The task is to find which of 8 crystals that contain selenium has a band gap of 2.7 eV, within 0.1 eV. We calculate the band gap for one candidate at a time with RPBE+D3 in GPAW. All structures used here were first relaxed with PBEsol. Before starting, here is the mean atomic mass of every candidate, taken as known.

| candidate | mean atomic mass (u) |
|---|---|
| Ba3SeO2 (I4/mmm) | 87.2 |
| InAuSe2 (P3m1) | 117.4 |
| InAg7Se4 (C2/m) | 98.8 |
| Mg2Cd4Te3Se3 (P3m1) | 93.2 |
| Hg4TeSe3 (P-43m) | 145.9 |
| MgSe (wurtzite) | 51.6 |
| SeICl (R-3) | 80.4 |
| AlAuSe2 (P3m1) | 95.5 |

Among crystals that contain selenium, a higher mean atomic mass mostly goes with a smaller band gap, according to earlier results. That helps us decide which candidate to try. For Mg2Cd4Te3Se3, the first crystal we try, the result is 0.8 eV. That is too low, so we move to a crystal with a lower mean atomic mass: MgSe, at 51.6 u. It gives 2.7 eV. With this result, the crystal we were after has been found.